To find which of 12 films with (100) faces that contain oxygen comes within 0.20 eV of an electron affinity of 4.83 eV, I ran RPBE in GPAW for one candidate at a time. The geometries come from a prior relaxation with PBEsol.

Below is the band gap of each candidate, taken from earlier calculations.

<table>
<tr><th>candidate</th><th>crystal structure</th><th>film</th><th>band gap (eV)</th></tr>
<tr><td>Ga2O3(100)</td><td>–</td><td>12 Å, Ga at the surface</td><td>2.26</td></tr>
<tr><td>Sr2ZrTiO6(100)</td><td>I4/m</td><td>11.2 Å</td><td>2.97</td></tr>
<tr><td>AlGa3O6(100)</td><td>–</td><td>12 Å, Al at the surface</td><td>2.60</td></tr>
<tr><td>SnSiO4(100)</td><td>I-4</td><td>10.5 Å</td><td>2.71</td></tr>
<tr><td>HfO2(100)</td><td>P4_2/nmc</td><td>10.7 Å</td><td>3.81</td></tr>
<tr><td>ZrO2(100)</td><td>P4_2/nmc</td><td>9.0 Å</td><td>2.92</td></tr>
<tr><td>Al2O3(100)</td><td>–</td><td>12 Å, Al at the surface</td><td>4.52</td></tr>
<tr><td>Li2GeO3(100)</td><td>Cmc2_1</td><td>4.8 Å</td><td>3.79</td></tr>
<tr><td>AgIO4(100)</td><td>I-42m</td><td>7.8 Å</td><td>0.47</td></tr>
<tr><td>Al3InO6(100)</td><td>–</td><td>12 Å, In at the surface</td><td>3.23</td></tr>
<tr><td>TaNO(100)</td><td>C2/m</td><td>6.2 Å</td><td>2.29</td></tr>
<tr><td>GeSnO4(100)</td><td>Cmmm</td><td>12.9 Å</td><td>0.73</td></tr>
</table>

Among films with (100) faces that contain oxygen, a larger band gap has mostly gone with a smaller electron affinity in earlier results. That guided the choice here.

Al3InO6(100) comes first. The calculation gives 3.11 eV.

The value is too low, so a smaller band gap is needed. Ga2O3(100), at 2.26 eV, gives 4.76 eV.

That meets the target of 4.83 eV, and the search stops after two runs.